Finding a crystal with a given volume per atom among crystals that contain lead

The search runs over 13 crystals that contain lead. The target volume per atom is 20.4 Å³, within 0.9 Å³. One candidate at a time gets a PBE+D3(BJ) calculation in VASP 6.6.1. For each candidate, the mean atomic mass is already known. Here it is:

```json
[
  {"candidate": "BaPbF4 (P4/nmm)", "mean atomic mass (u)": 70.09},
  {"candidate": "SiPbC2 (P6_3mc)", "mean atomic mass (u)": 64.83},
  {"candidate": "Cd3Pb5O8 (Imm2)", "mean atomic mass (u)": 93.83},
  {"candidate": "SiPbAs2 (P3m1)", "mean atomic mass (u)": 96.28},
  {"candidate": "ZrPbBr2O2 (P4mm)", "mean atomic mass (u)": 81.70},
  {"candidate": "CdPbSe2 (P-6m2)", "mean atomic mass (u)": 119.39},
  {"candidate": "CsPbI3 (cubic perovskite)", "mean atomic mass (u)": 144.16},
  {"candidate": "GePbAs2 (R3m)", "mean atomic mass (u)": 107.42},
  {"candidate": "SnPb3O4 (I4mm)", "mean atomic mass (u)": 100.54},
  {"candidate": "Sn3PbO4 (Pmm2)", "mean atomic mass (u)": 78.42},
  {"candidate": "Hg2PbI6 (R3m)", "mean atomic mass (u)": 152.20},
  {"candidate": "CdPbS2 (P-6m2)", "mean atomic mass (u)": 95.93},
  {"candidate": "SiGePb2N4 (P3m1)", "mean atomic mass (u)": 71.39}
]
```

Earlier results give us a hint for crystals that contain lead. Those with a higher mean atomic mass mostly have a larger volume per atom as well. We let this guide the choice. First up is Sn3PbO4, which gives 18.1 Å³. The value is below the target. Next comes a crystal with a higher mean atomic mass: ZrPbBr2O2, at 81.70 u. Its result is 20.4 Å³. This is close enough to 20.4 Å³. So this crystal is the one we wanted.